Among 13 point defects in crystals that contain nitrogen, we look for one whose defect formation energy comes to -2.8 eV, with a tolerance of 0.5 eV. We compute the defect formation energy candidate by candidate, using PBEsol in VASP.

Earlier calculations supply the outward shift of the neighbours for all candidates, and I list them here.

| candidate | crystal structure | defect | mean outward shift of neighbours (Å) |
|---|---|---|---|
| LiNO3 | R-3c | N-on-Li antisite, cell of 40 atoms | 0.12 |
| In4CN3 | Pm-3m | N-on-C antisite, cell of 32 atoms | 0.00 |
| Sc2AlGa2N5 | R-3m | Ga-on-Al antisite, cell of 40 atoms | 0.04 |
| CrMoN2 | Pmm2 | Cr vacancy, cell of 31 atoms | 0.07 |
| Sc2AlInN4 | Pmm2 | In-on-Al antisite, −1.6% biaxial strain in the (001) plane, cell of 32 atoms | 0.13 |
| YScInN3 | P3m1 | Sc vacancy, cell of 23 atoms | 0.15 |
| Sc3InN4 | I4/mmm | Sc vacancy (site 2 of 2), cell of 31 atoms | 0.12 |
| Ta2Nb3N5 | P-6m2 | Nb vacancy (site 1 of 2), cell of 39 atoms | 0.08 |
| Li2SnN2 | P-3m1 | Sn vacancy, cell of 44 atoms | 0.15 |
| NbIn3N4 | Pm-3m | Nb-on-In antisite, cell of 32 atoms | -0.08 |
| AlInSbN | R3m | Sb vacancy, cell of 27 atoms | -0.49 |
| Al2InN3 | P3m1 | Al vacancy (site 4 of 4), cell of 47 atoms | 0.24 |
| HfTaNbN3 | P2_1/m | Ta vacancy, cell of 23 atoms | 0.07 |

To choose the next candidate, I rely on earlier results for point defects in crystals that contain nitrogen: those with a larger outward shift of the neighbours mostly have a higher defect formation energy. We start with the Sn vacancy in Li2SnN2, whose defect formation energy comes out at 6.9 eV. To bring the result down, we look for a crystal with a smaller outward shift of the neighbours. The Nb-on-In antisite in NbIn3N4, at -0.08 Å, gives -3.4 eV. We fit a straight line to the last two results and obtain an outward shift of the neighbours of about -0.07 Å for the target. The closest remaining candidate, the N-on-C antisite in In4CN3 with 0.00 Å, gives -2.7 eV. The search stops here, after three runs, because this crystal meets the target closely enough.